The aim was a phonon-limited hole mobility at 300 K normal to the strained plane of 151 cm²/(V s) for Zn2TeSe (P-4m2), with a tolerance of 3 cm²/(V s), reached by varying the biaxial strain in the (001) plane. All runs were done in Quantum ESPRESSO 7.5 at the PBEsol level. The mobility also draws on other calculations: HSE06 bands from VASP, and GGA electron–phonon couplings from Quantum ESPRESSO. Runs were available for -3.6, -2.4, -1.2 and 0 %, and only for these.

The search began at 0 %, which gave 108 cm²/(V s). Next came −1.2 %, which gave 133 cm²/(V s). It was chosen because the first run, made at an extreme setting, had given a value that was too low, leaving settings on one side only.

A straight line through the last two runs reached the target at about −2.1 %. The nearest available setting was −2.4 %, which gave 152 cm²/(V s). This lay close enough to 151 cm²/(V s), and the search was ended after three runs.